### Density of Sc2Ga2InN5 (R3m) as a function of pressure

We asked at which pressure the density of Sc2Ga2InN5 (R3m) reaches 6.253 g/cm³, to within 0.009 g/cm³, and answered this with MACE-MPA-0 calculations in MACE 0.3.16. The setting can take only the values 0, 1.5, 3 and 6 GPa, and no other values were available for the calculations.

At 0 GPa, the first calculation yields 6.207 g/cm³.
At this point the value is too low. It is known that pressure raises the density. Following this, we chose 1.5 GPa, which gives 6.256 g/cm³.
That result lies within the tolerance, so the search stops after two runs.